At which strain along [001] under uniaxial stress does the volume per atom of ZrTiSi4 (F222) reach 15.34 Å³, within 0.02 Å³? We answer this with PBEsol calculations in SIESTA. The calculations cover only the settings 0, +1, +2 and +3 %.

The search opens with a run at 0 %. It yields 15.11 Å³.

So far the value is too low. Given that stretching a crystal usually gives it more volume, the search turns to +1 %, where the calculation yields 15.22 Å³.

Drawing a straight line through the last two results, we expect the target at about +2.1 %. The nearest setting we can use is +2 %, which yields 15.33 Å³.

This lies within the tolerance, and the search ends after three runs.